Which of 16 gold-doped crystals has a substitution energy of 3.026 eV, within 0.400 eV? The substitution energy is calculated with r2SCAN in VASP, one candidate at a time.

Each candidate's change in volume per atom is already known from past calculations. The table gathers them in one place.

```
candidate     crystal structure                      defect  change in volume (%)
Mg3CuO4                   Pm-3m  Au-doped, cell of 32 atoms                   3.7
Cd3Hg3Te4Se2                 Cm  Au-doped, cell of 24 atoms                  -1.5
WSi2                     I4/mmm  Au-doped, cell of 27 atoms                   2.1
Al2O3                      R-3c  Au-doped, cell of 40 atoms                   3.4
Ni2Ge                  P6_3/mmc  Au-doped, cell of 36 atoms                   2.2
MgO                   rock salt  Au-doped, cell of 32 atoms                   3.8
ZnCd3Se4                  P-43m  Au-doped, cell of 32 atoms                   0.7
CaMg3                     Fm-3m  Au-doped, cell of 32 atoms                  -2.4
MgZnGeO4                   Imma  Au-doped, cell of 28 atoms                   3.4
Bi2SeO2                  I4/mmm  Au-doped, cell of 25 atoms                   6.1
MgScGaO4                    R3m  Au-doped, cell of 28 atoms                   2.8
BaPd2               cubic Laves  Au-doped, cell of 24 atoms                   0.8
PtSb2                      Pa-3  Au-doped, cell of 24 atoms                   1.3
CaMg3H8                    Immm  Au-doped, cell of 24 atoms                   2.2
AlIr                  CsCl type  Au-doped, cell of 32 atoms                   1.2
Al5Cu                     P-3m1  Au-doped, cell of 24 atoms                   1.6
```

Past calculations on gold-doped crystals point to a trend. A larger change in volume per atom mostly comes with a higher substitution energy. This guides the choice of candidates. We start with Au-doped AlIr. The calculation gives 2.491 eV. The result is too low. The next pick is Au-doped Al5Cu, with a larger change in volume per atom of 1.6 %. It returns -0.398 eV. With Au-doped Al5Cu, the value went the wrong way. The change in volume per atom clearly does not tell the whole story. We continue. Being too low, the result pointed to a crystal with a larger change in volume per atom. That was Au-doped Al2O3, at 3.4 %, with a result of 10.934 eV. Drawing a straight line through the last two results suggests a change in volume per atom of about 2.1 %. Next is Au-doped WSi2, which comes nearest with 2.1 %. It returns 2.939 eV. That result is close enough to the target of 3.026 eV. The search ends with this crystal.